**The search for a specified minimum optical phonon frequency among crystals that contain silicon**

Among 15 crystals that contain silicon, we seek one with a minimum optical phonon frequency of 103.04 cm⁻¹ (within 7.00 cm⁻¹). Candidates are calculated singly, with LDA in CP2K, until one meets this. Previous calculations provide the bulk modulus of each candidate, and the table below gathers them together.

```json
[
  {"candidate": "ZrSiO4 (F-43m)", "bulk modulus (GPa)": 111},
  {"candidate": "TiSiO4 (Cmmm)", "bulk modulus (GPa)": 275},
  {"candidate": "SiSn (wurtzite)", "bulk modulus (GPa)": 66},
  {"candidate": "Si5Pb (P3m1)", "bulk modulus (GPa)": 79},
  {"candidate": "TiNiSi (half-Heusler)", "bulk modulus (GPa)": 186},
  {"candidate": "SiGe2Pb (P3m1)", "bulk modulus (GPa)": 62},
  {"candidate": "Si5Ge3 (P-43m)", "bulk modulus (GPa)": 89},
  {"candidate": "Si5Sn (I-4m2)", "bulk modulus (GPa)": 85},
  {"candidate": "ZnSiN2 (R-3m)", "bulk modulus (GPa)": 264},
  {"candidate": "Si2SnC3 (I-4m2)", "bulk modulus (GPa)": 198},
  {"candidate": "CaScSiH (P-6m2)", "bulk modulus (GPa)": 64},
  {"candidate": "SiO2 (rutile)", "bulk modulus (GPa)": 306},
  {"candidate": "Si2PbC3 (I-4m2)", "bulk modulus (GPa)": 187},
  {"candidate": "Si4GeSn3 (Cm)", "bulk modulus (GPa)": 66},
  {"candidate": "VCo2Si2 (I4/mmm)", "bulk modulus (GPa)": 214}
]
```

Within crystals that contain silicon, earlier calculations suggest that a higher bulk modulus usually comes with a higher minimum optical phonon frequency. That tendency guides which candidate is tried next.

Starting with Si2SnC3, we obtain a minimum optical phonon frequency of 199.04 cm⁻¹.

As the result lies above the target, the next choice is Si5Ge3, with a lower bulk modulus of 89 GPa. It gives 99.34 cm⁻¹.

This crystal is therefore the one we were looking for, and no further candidates need checking.